Among 12 crystals that contain aluminium, I look for one with a density of 5.2 g/cm³, within 0.1 g/cm³, calculating one candidate at a time with r2SCAN in VASP 6.6.1. For each candidate, the mean atomic mass is already known. The table gives it.

```
candidate      structure  mean atomic mass (u)
Al3In2P4N            R3m                    45
Al2GaB3Sb6          P3m1                    74
Al3InAsP3           Pmm2                    45
AlGa2As3              Cc                    65
La2Sc8AlInN12       C2/m                    39
ScAl3O6               R3                    22
LaAlSi            I4_1md                    65
Al7Sb2P5             R3m                    42
Al8SbAs4PN2         Fmm2                    44
ZrHf2Al             Pmm2                   119
TiAl2B6             R-3m                    19
CaTiAl2O6            R32                    24
```

The choice follows a trend from earlier results for crystals that contain aluminium: a higher mean atomic mass mostly comes with a higher density.

My first calculation is for AlGa2As3 and gives 4.7 g/cm³. That is too low, so I take a crystal with a higher mean atomic mass next: Al2GaB3Sb6, whose mean atomic mass is 74 u. It gives 5.2 g/cm³. Al2GaB3Sb6 meets the target with 5.2 g/cm³, after two runs.